# Screening crystals of space group R3m for a target band gap

Out of 11 crystals of space group R3m, we want the one with a band gap of 1.02 eV, within 0.09 eV. Calculations use revPBE in SIESTA and treat one candidate at a time. Keep in mind that the geometries come from a PBEsol relaxation carried out beforehand.

The mean atomic mass is already known for every candidate and is listed below.

```
candidate,mean atomic mass (u)
BaTiO3,47
Co3Ni3Pt,78
B2SbP,44
GaInCdO4,52
AgInTe2,119
GaInP2,62
Zn4HgS5,62
Sc2GaIn2N5,46
HfMoCN,75
SiC,20
MgGaInO4,39
```

Earlier results for crystals of space group R3m show that those with a higher mean atomic mass mostly have a smaller band gap. We use this to decide which candidate to try next.

Starting with GaInCdO4, we find a band gap of 0.82 eV. As the value falls short of the target, the next candidate is chosen with a lower mean atomic mass. This is Sc2GaIn2N5 (46 u), which yields 1.06 eV. So this is the crystal we were looking for.